The target is an elastic constant C12 of 41 GPa, with a tolerance of 4 GPa, among 11 crystals of space group R3 that contain oxygen. Each candidate is calculated separately with CHGNet 0.3.0 in the chgnet package.

Here is the volume per atom of each candidate, taken from earlier calculations:

```
candidate	volume per atom (Å³)
Hf2FeNiO6	11.79
Mn2InBiO6	12.60
FeRuBi2O6	13.07
WSi3Pb3O12	17.15
InNi2AsO6	10.74
WSn3Pb3O12	14.40
ScFe2BiO6	12.14
Ti2FeRuO6	10.76
LaScFeBiO6	13.27
InNi2PO6	10.03
Li2NbVO6	10.46
```

For crystals of space group R3 that contain oxygen, earlier results link a larger volume per atom to a lower elastic constant C12 in most cases. This is used to pick the next candidate.

Starting with WSn3Pb3O12, the calculated elastic constant C12 is 60 GPa.

The last result lies above the target. Going to a larger volume per atom, the choice is WSi3Pb3O12 with 17.15 Å³, giving 41 GPa.

That is within the tolerance, so this crystal is the one being looked for.